Search among crystals that contain boron for a wanted minimum direct gap

Calculations with r2SCAN+D3(BJ) in GPAW 26.7.0 were run one candidate at a time to find which of 11 crystals that contain boron had a minimum direct gap of 0.9 eV, within 0.2 eV. The crystal structures had been relaxed beforehand with PBE+D3(BJ).

The following table lists the mean atomic mass, already known for each candidate.

| candidate | structure | mean atomic mass (u) |
|---|---|---|
| AlGa3B2N6 | P-6m2 | 28.5 |
| GaB5P2N4 | Amm2 | 20.1 |
| AlB3N4 | Pmm2 | 14.4 |
| InBAsN | P-6m2 | 53.6 |
| B2PN | P-6m2 | 16.7 |
| AlB7N8 | P-6m2 | 13.4 |
| AlBSbN | P-6m2 | 43.4 |
| MgB2Cl8 | P-3m1 | 30.0 |
| MgB2H8 | P-3m1 | 4.9 |
| MgB2F8 | P-3m1 | 18.0 |
| GaBAsN | P-6m2 | 42.4 |

For crystals that contain boron, earlier results had shown that the mean atomic mass and the minimum direct gap mostly moved in opposite directions, with a higher mean atomic mass giving a smaller minimum direct gap. We relied on this when choosing. The first candidate was MgB2F8, whose minimum direct gap came out at 9.1 eV. Because the last result was too high, InBAsN, with a higher mean atomic mass of 53.6 u, was calculated next and gave 1.0 eV. This crystal met the requirement, and no further candidates were checked.